The aim is to find the pressure at which the density of Ga4PN3 (P-43m) reaches 5.625 g/cm³, within 0.030 g/cm³. Calculations with PBE in Quantum ESPRESSO 7.5 are used. Runs can be made at 0, 5, 10 and 15 GPa and at no other settings.

At 5 GPa, the first run yields 5.460 g/cm³. Because pressure raises the density, a value that is too low points to the next setting, 10 GPa. It gives 5.628 g/cm³.

This lies within the tolerance, and the search is complete. Between the runs, the interpolated setting for exactly 5.625 g/cm³ is about 9.91 GPa.